The task: find one of 11 crystals that contain boron whose volume per atom is 8.7 Å³, within 0.2 Å³. We calculate candidates one by one with PBE+U in VASP 6.6.1.

The table gives the known mean atomic mass of each candidate.

| candidate | mean atomic mass (u) |
|---|---|
| GdY2MoB7 (Cmcm) | 46 |
| Eu2WB2 (P4_2/mnm) | 102 |
| EuIr12B6 (R-3m) | 133 |
| EuB2C2 (P4_2/mmc) | 40 |
| GdTiB3C (Pbam) | 42 |
| SmEuB4C8 (P4/mmm) | 32 |
| MgFeB3O7 (Cmme) | 19 |
| Co4B3BiO10 (Cm) | 35 |
| Mn2BO3F (Pnma) | 27 |
| FeB4O7 (Cmcm) | 18 |
| DyFe3B4O12 (R32) | 28 |

Earlier results for crystals that contain boron show that those with a higher mean atomic mass mostly have a larger volume per atom. We use this to guide the choice.

The search begins with Eu2WB2, at a volume per atom of 20.9 Å³. The result lies above the target. The next candidate needs a lower mean atomic mass. We take FeB4O7 (18 u) and get 7.9 Å³. We need a higher value, so we move to a higher mean atomic mass. Mn2BO3F has 27 u and gives 11.4 Å³. A straight line through the last two results puts the target at a mean atomic mass of about 20 u. MgFeB3O7 comes nearest among those left, with 19 u. It gives 8.8 Å³. This is the crystal we are looking for, so the search ends.